## Finding the biaxial strain in the (010) plane that gives Ga3Cd5 (Pmmm) the wanted mean nearest-neighbour distance

What we want is the biaxial strain in the (010) plane at which Ga3Cd5 (Pmmm) has a mean nearest-neighbour distance of 2.9933 Å, give or take 0.0040 Å. To find it, we run PBEsol calculations in VASP. Here the choice is fixed in advance: a run is possible at 0, +1, +2 and +3 % and at no other setting.

The first run, at 0 %, gives 2.9808 Å. With the value too low, and given that stretching a crystal usually moves its atoms apart, the next setting to try is +1 %. It gives 3.0028 Å. That leaves us with no match. The neighbours 0 % and +1 % straddle 2.9933 Å without either meeting the tolerance. Closest is +1 %, with 3.0028 Å. If we just draw a straight line between their results, it reaches 2.9933 Å around +0.6 %.